We seek, among 10 crystals that contain strontium, a crystal whose transverse speed of sound is 2.291 km/s, to within 0.090 km/s. Candidates are calculated one after another with PBE in the unnamed code.

The following table gives the volume per atom of the candidates. The values come from earlier calculations.

```
candidate           volume per atom (Å³)
SrSn2PbO6 (P4/mmm)                  13.9
SrAg4PbO4 (C2)                      19.1
SrSi2 (P4_332)                      23.5
Sr2HfFeO6 (Fm-3m)                   12.4
Sr3LiTaO6 (R-3c)                    14.5
SrTiO3 (I4/mcm)                     12.2
Sr2NbSnO6 (P4/mmm)                  13.9
BaSr2Ti3O9 (P-3m1)                  12.5
SrSn3Te4 (Pm-3m)                    34.3
Sr2HfNbO6 (P4/mmm)                  13.9
```

Among crystals that contain strontium, a larger volume per atom has in earlier results mostly gone together with a lower transverse speed of sound. The search draws on this tendency.

1. We begin with Sr2HfFeO6, which gives 3.758 km/s.
2. Since the value is too high, the next candidate should have a larger volume per atom. For SrAg4PbO4 (19.1 Å³), the result is 1.262 km/s.
3. Through the two latest results we draw a straight line, which meets the target near a volume per atom of 16.3 Å³. We take Sr3LiTaO6, with 14.5 Å³, and obtain 2.881 km/s.

The rule that guided the search, together with the results obtained, points to a volume per atom between 14.5 Å³ and 19.1 Å³. No candidate that remains untried has a volume per atom in this range. The search therefore ends here without a result. Of the crystals computed, Sr3LiTaO6 came closest, with 2.881 km/s.